### Matching a required mean nearest-neighbour distance within crystals of two elements

We search 10 crystals of two elements for a mean nearest-neighbour distance of 2.649 Å within 0.030 Å, running r2SCAN-L in VASP on one candidate after another.

Below, the table shows the mean atomic mass already available for all candidates.

| candidate | mean atomic mass (u) |
|---|---|
| GeSe2 (P3_121) | 76.86 |
| NbN (NiAs type) | 53.46 |
| Ag3Sn (Pmmn) | 110.58 |
| Si7C (C2/m) | 26.08 |
| NbSi2 (Cmcm) | 49.69 |
| TiO2 (rutile) | 26.62 |
| CdO (CsCl type) | 64.20 |
| Ga2Ru (P4/mmm) | 80.17 |
| SnO2 (P6_322) | 50.24 |
| GaSe (rock salt) | 74.35 |

Within crystals of two elements, a higher mean atomic mass mostly means a larger mean nearest-neighbour distance, as earlier results show. This trend steers the selection.

The first calculation, for SnO2, returns a mean nearest-neighbour distance of 1.937 Å. The value undershoots, so we select Ag3Sn, whose mean atomic mass of 110.58 u is higher. This gives 2.978 Å. Fitting a straight line to the last two points gives a mean atomic mass of roughly 91.51 u. Of the remaining crystals, Ga2Ru comes closest at 80.17 u. It yields 2.548 Å. After three runs, the search stops with no hit. The rule that guides it points to a mean atomic mass from 80.17 u to 110.58 u, and the remaining candidates all lie outside that window. Ga2Ru comes closest, with 2.548 Å.